# A density target and a screen of crystals of space group I4mm that contain oxygen

Which of these 10 crystals of space group I4mm that contain oxygen has a density of 6.241 g/cm³, give or take 0.200 g/cm³? One candidate at a time, LDA calculations in VASP answer that. The mean atomic mass is already known for every candidate, as listed below.

<table>
<tr><th>candidate</th><th>mean atomic mass (u)</th></tr>
<tr><td>LaYMgO4</td><td>45.2</td></tr>
<tr><td>InBiTeO2</td><td>96.7</td></tr>
<tr><td>BaTi2PbO6</td><td>53.6</td></tr>
<tr><td>SrCaVO4</td><td>34.7</td></tr>
<tr><td>BaSrRuO4</td><td>55.7</td></tr>
<tr><td>TaNbO5</td><td>50.6</td></tr>
<tr><td>HfWO5</td><td>63.2</td></tr>
<tr><td>Cr3MoO12</td><td>27.7</td></tr>
<tr><td>Ca2ZrTiS2O4</td><td>34.7</td></tr>
<tr><td>InBiSO2</td><td>77.6</td></tr>
</table>

To pick the next candidate, it helps that earlier results for crystals of space group I4mm that contain oxygen show the density mostly rising with the mean atomic mass: a higher mean atomic mass tends to mean a higher density. First up is BaTi2PbO6, which gives 7.328 g/cm³. Too high. Moving to a lower mean atomic mass, the next candidate is LaYMgO4 at 45.2 u, giving 6.133 g/cm³. This crystal matches 6.241 g/cm³ within tolerance, which ends the search.